The task is to find, among 12 crystals of space group Pm-3m, a crystal whose linear thermal expansion coefficient at 300 K is 7.1 ×10⁻⁶/K within 0.4 ×10⁻⁶/K. Calculations with PET-OMAD-S in UPET 0.3.1 treat one candidate after another. The candidates and their Debye temperatures, as found in earlier calculations, are these:

| candidate | elastic Debye temperature (K) |
|---|---|
| Zr3NbC4 | 665.6 |
| Hf4C3N | 518.8 |
| Ti3NbC4 | 808.4 |
| Sc3ZrN4 | 843.5 |
| Mg8Si3Sn | 443.5 |
| Ti3GaN4 | 866.3 |
| BaPb3F8 | 214.0 |
| Y3ScS4 | 377.6 |
| Zr4CN3 | 637.4 |
| TaO | 479.3 |
| Hf3NbC4 | 539.6 |
| Hf3TiN4 | 532.5 |

Previous work on crystals of space group Pm-3m shows that their Debye temperatures and linear thermal expansion coefficients at 300 K mostly move in opposite directions, which guides the selection.

We begin with BaPb3F8. Its linear thermal expansion coefficient at 300 K comes out as 29.1 ×10⁻⁶/K. Too high. The next candidate should have a higher Debye temperature, so we take Sc3ZrN4 (843.5 K). Its result is 6.4 ×10⁻⁶/K. A straight line through the last two results puts the target at a Debye temperature of about 824.1 K. Of the remaining candidates, Ti3NbC4 comes nearest, with 808.4 K, and it gives 7.5 ×10⁻⁶/K. This result lies within the tolerance, which identifies the crystal being searched for.